Which biaxial strain in the (001) plane brings the mean nearest-neighbour distance of AlGaSe3 (C2/m) to 2.4806 Å, give or take 0.0020 Å? The calculations below, done with PBE in VASP, settle it. Keep in mind that calculations could only be done for -1, 0, +1 and +2 %.

I began at 0 % and got 2.4669 Å. So far the result is too low, and stretching a crystal usually moves its atoms apart. That points to +1 %, and running it gave 2.4753 Å. Drawing a straight line through the last two points puts the target near +1.6 %. At +2 %, the closest setting available, the result is 2.4842 Å. The search ends without a match. Results for +1 % and +2 % bracket 2.4806 Å, yet both miss the tolerance. Of the two, +2 % is closer (2.4842 Å). A linear estimate puts the target at about +1.6 %.